Problem: at which share of In replaced by Al does the volume per atom of InSe (R3m) reach 24.9 Å³, within 0.2 Å³? We answer this with calculations using rev-vdW-DF2 in Quantum ESPRESSO 7.5. Runs are possible only at the settings 0, 25, 50, 75 and 100 %.

A first calculation at 50 % yields 27.2 Å³. This is too high. One run alone does not tell us which way to go, so we try 75 %. It gives 26.1 Å³.

We keep going in the same direction, to 100 %. The value there is 25.0 Å³. That is close enough to 24.9 Å³. No further run is needed.